Among 13 crystals of space group Fmmm, one with a volume per atom of 23.53 Å³ (within 0.90 Å³) is sought. Candidates are calculated one after the other with PBE in VASP.

Already known for each candidate is the mean atomic mass, as listed here:

| candidate | mean atomic mass (u) |
|---|---|
| La2FeCo17Ge8 | 68.45 |
| GaTlTeSe | 120.17 |
| Zr2Hf2Ni7Ge6 | 81.53 |
| Ti2W3 | 129.45 |
| Ta2W3 | 182.68 |
| Hf2Nb3 | 127.14 |
| GeSn | 95.67 |
| V5Ga2Sn | 64.11 |
| Y3Mn8C6 | 45.78 |
| Fe2Co | 56.87 |
| ZrTi2Zn2Sn2 | 79.31 |
| CsAlTeSe | 91.62 |
| SrSbBr | 96.43 |

Among crystals of space group Fmmm, mean atomic mass and volume per atom mostly rise together according to earlier results. This trend was used to pick the next candidate.

The first candidate is GaTlTeSe, for which a volume per atom of 30.25 Å³ is obtained.

Too high a value is obtained, so the search moves to a lower mean atomic mass. GeSn, at 95.67 u, gives 24.11 Å³.

With the target of 23.53 Å³ matched within tolerance, the search ends at this crystal after two runs.